The aim was a volume per atom of 13.687 Å³ for MgZnCdO3 (Imm2), within 0.010 Å³, by adjusting the strain along [100] under uniaxial stress. All runs were PBE calculations in ABINIT. We can run at -3, -1.5, 0, +1.5 and +3 %, but not at anything in between or beyond those.

The first run, at −3 %, gave 13.506 Å³. Because stretching a crystal usually gives it more volume, a value that is too low tells you which side of the range to search. I therefore went to 0 % and got 13.638 Å³. A linear estimate from the last two points puts the target at roughly +1.1 %, so the next run was at +1.5 %, the closest available setting, giving 13.689 Å³. That falls within the tolerance, so no further runs were needed.